### The volume per atom of ZnO (wurtzite) as a function of biaxial strain in the (10-10) plane

The question addressed is which biaxial strain in the (10-10) plane brings the volume per atom of ZnO (wurtzite) to 11.874 Å³, within 0.010 Å³. Answers are obtained from r2SCAN calculations carried out in VASP. Calculations are available only at the following settings: -0.8, 0, +0.8 and +1.6 %.

Starting at +0.8 %, one obtains 11.964 Å³.

So far the value is too high. It is known that stretching a crystal usually gives it more volume. The search therefore moves to 0 %, and the result is 11.879 Å³.

This is within the tolerance around the target, and no further runs are needed. The search required two runs in total.